Finding the strain along [111] under uniaxial stress that gives GaSb (zinc blende) the volume per atom we want

This example shows how to search for the strain along [111] under uniaxial stress that brings the volume per atom of GaSb (zinc blende) to 28.572 Å³, within 0.030 Å³. Each run is a PBEsol calculation in ABINIT 10.8.3. Each calculation has to use one of the settings listed here: 0, +1, +2 and +3 %.

At +2 %, the first run comes out at 28.936 Å³.

So far the value is too high. Since stretching a crystal usually gives it more volume, the next setting to try is 0 %, which gives 28.583 Å³. This is near enough to 28.572 Å³, so we stop after two runs.